Sought here is the share of In replaced by Ga that gives InP (zinc blende) a Young's modulus of 81.65 GPa within 2.00 GPa. The values come from PBEsol in VASP. At settings other than 0, 25, 50, 75 and 100 %, no runs can be done.

A first calculation at 100 % returns 132.10 GPa. Starting from an extreme setting gave a value that was too high. That leaves settings on one side only, and 75 % comes next, with a result of 115.68 GPa. From the last two results, a straight line suggests roughly 23 %. The nearest choice is 25 %, which gives 92.75 GPa. A straight line through the last two runs reaches the target at about 1 %. The nearest available setting, 0 %, gives 82.46 GPa. The target of 81.65 GPa is met within the tolerance, and the search is complete after four runs.

All runs described above are listed below in the order in which they were made.

```
share replaced (%)  Young's modulus (GPa)
100                                132.10
75                                 115.68
25                                  92.75
0                                   82.46
```